### Looking through crystals that contain aluminium for the volume per atom we are after

Take 8 crystals that contain aluminium. We look for a volume per atom of 10.60 Å³, with a tolerance of 0.50 Å³. We calculate one crystal after another with PBEsol in VASP. For each candidate, the mean atomic mass is already known. Here it is:

| candidate | structure | mean atomic mass (u) |
|---|---|---|
| ZrAl2Ru | F-43m | 61.56 |
| Al4In2Sb5N | P3m1 | 80.03 |
| YSc2Al3N6 | C2 | 28.65 |
| AlNi | Pmmn | 42.84 |
| Al3CuP2S2 | P-4m2 | 33.82 |
| AlGa2BN4 | R3m | 29.16 |
| AlAg3 | I4/mmm | 87.65 |
| Al2Ga2InAs3P2 | Pm | 59.49 |

Earlier results for crystals that contain aluminium show a trend. Those with a higher mean atomic mass mostly have a larger volume per atom. We use this to guide the choice. The search begins with Al2Ga2InAs3P2. Its volume per atom is 22.73 Å³. The result is too high, so the next mean atomic mass should be lower. YSc2Al3N6 has 28.65 u. It gives 10.41 Å³. This is close enough to 10.60 Å³. So this crystal is the one we wanted.